# Search over biaxial strain in the (0001) plane for a target minimum direct gap of MgZn5Te2S4 (P3m1)

The aim is a minimum direct gap of 1.183 eV for MgZn5Te2S4 (P3m1), within 0.010 eV, and the biaxial strain in the (0001) plane needed for it is determined by calculation (HSE06@PBE, GPAW). Prior to these calculations, all structures were relaxed with PBEsol. For this question, results can be obtained at 0, +1.5, +3 and +4.5 % only.

A first run was made at 0 %, giving 1.002 eV.

The first run used an extreme setting and gave too low a value. The search can therefore proceed in one direction only, and +1.5 % is selected next. The result is 1.103 eV.

A straight line through the last two runs reaches the target at about +2.7 %. The nearest available setting, +3 %, was run next and gave 1.189 eV.

The tolerance is met, so the search is ended here.